The thickness of a film with (110) faces at which GaAs (zinc blende) reaches a target minimum direct gap

We determine the thickness of a film with (110) faces at which GaAs (zinc blende) has a minimum direct gap of 1.680 eV. The tolerance is 0.040 eV. Calculations use PBEsol as implemented in VASP 6.6.1. Calculations are available only at 4, 8, 12.1 and 16.1 Å.

At 16.1 Å, the first calculation yields 0.881 eV. At the edge of the available range, the first setting gives a value below the target. The search is thus restricted to one side. Setting 12.1 Å is tried next and yields 1.008 eV. The change moved toward the target but fell short. The next run goes further, to 8 Å. This yields 1.267 eV. The direction is correct and the distance is not yet sufficient. A run at 4 Å returns 1.704 eV. This is within the tolerance, so no further run is needed.

The following table records each run in the sequence in which it was carried out.

| thickness (Å) | minimum direct gap (eV) |
|---|---|
| 16.1 | 0.881 |
| 12.1 | 1.008 |
| 8 | 1.267 |
| 4 | 1.704 |